For Cu3Au (Cu3Au type), the task is to find the pressure at which the lattice parameter a comes to 3.68 Å, give or take 0.01 Å. The runs were done with PBEsol in Quantum ESPRESSO. One thing to be aware of is that the setting cannot be varied freely. Runs are possible at 0, 4, 8 and 12 GPa and at no other values.

A first run at 0 GPa gives 3.71 Å.

The current result is too high, and pressure usually shortens the lattice parameters. Putting those two together, the next setting to try was 4 GPa. It gave 3.68 Å. That is within the tolerance, so the search stops here.